The task is to find which of 13 crystals that contain antimony has an effective hole mass of 0.305 mₑ, within 0.070 mₑ. The effective hole mass is calculated for one candidate at a time with PBE in SIESTA. We did not relax the structures with the same method: that step was done with PBEsol.

The table below lists the band gap of every candidate, as known from earlier calculations.

| candidate | structure | band gap (eV) |
|---|---|---|
| Al5GaSb5As | Pm | 0.5 |
| LaAl2SbO6 | R32 | 1.8 |
| FeSbO3 | R3c | 1.0 |
| Al2InSb2As | Imm2 | 0.9 |
| Al2Ga3InSb6 | Cm | 0.3 |
| In3SbO6 | R3 | 1.4 |
| ScPtSb | half-Heusler | 0.7 |
| AlGa4SbAs4 | Cm | 0.5 |
| Ga6SbAsP4 | Cm | 0.9 |
| AlGaSbAs | Cm | 0.7 |
| AlGa4Sb5 | R3m | 0.3 |
| AlCdSbS4 | I-4 | 0.9 |
| AlGa2SbAs2 | Pmn2_1 | 0.7 |

For crystals that contain antimony, earlier results suggest that the effective hole mass is mostly larger when the band gap is larger. The choice of candidates follows this trend. The first candidate is AlGa4Sb5, and its effective hole mass comes out as 0.053 mₑ. The result is below the target. We move to a crystal with a larger band gap, Al5GaSb5As at 0.5 eV, and obtain 0.160 mₑ. That is too low, so the next candidate has a larger band gap: ScPtSb, with 0.7 eV. It gives 0.256 mₑ. This is the crystal the search was looking for.